The aim is to find the pressure at which the density of states near the Fermi level of ReWS4 (P-6m2) equals 0.522 states/eV per atom to within 0.007 states/eV per atom. Calculations were performed with LDA in GPAW. Atomic positions and cell parameters were taken from earlier relaxations with rev-vdW-DF2. Within this data set, the setting takes the values 0, 2, 4 and 6 GPa only.

Starting at 0 GPa, the calculation gives 0.622 states/eV per atom. A value that is too high at the very end of the range leaves only the settings on one side to be tried, and the search accordingly moved to 4 GPa, where the result was 0.521 states/eV per atom. With this result inside the tolerance, the search is complete. It required two runs.